Choosing among crystals that contain aluminium to match a set density

Using SevenNet-l3i5 in SevenNet 0.13.0, we look through 13 crystals that contain aluminium one by one for a density of 4.25 g/cm³, within 0.10 g/cm³.

The mean atomic mass of all candidates is already available, as shown in the following table.

```
candidate   structure  mean atomic mass (u)
ZrAl3          I4/mmm                    43
Al4NiCu2Ir       Pmm2                    61
Li2Al3AuO6       C2/m                    32
Ce2TiAlO6      P4/mmm                    45
GaAlN2         Pmc2_1                    31
Al5Sn2         I4/mmm                    53
Al3NiPt          P3m1                    67
LaYAl2Se6         R32                    76
AlIn3B2N6          Cm                    40
BaTiAl2O6         R32                    34
Sc5AlN6          C2/m                    28
Al8CuPtRu6       Pmmm                    68
LiAlSi         P4/nmm                    21
```

Earlier results for crystals that contain aluminium show that those with a higher mean atomic mass mostly have a higher density, which guides the choice. We start with Al8CuPtRu6, which gives 8.17 g/cm³. This is above the target, so we move to a crystal with a lower mean atomic mass, namely Sc5AlN6 (28 u), which gives 4.20 g/cm³. This is the crystal we were looking for, so the search ends here.